For CeRuPO (P4/nmm), the pressure is sought at which the maximum atomic spin moment comes to 0.31 μB (within 0.02 μB). Calculations with PBEsol in GPAW were used for this. The available settings are limited to 0, 5, 10 and 20 GPa.

Starting at 0 GPa, the result is 0.41 μB.

5 GPa was taken next, giving 0.31 μB. This follows because the first run, made at an extreme setting, was too high, so only settings on one side were left.

The result is close enough to the target of 0.31 μB, and two runs were needed in total.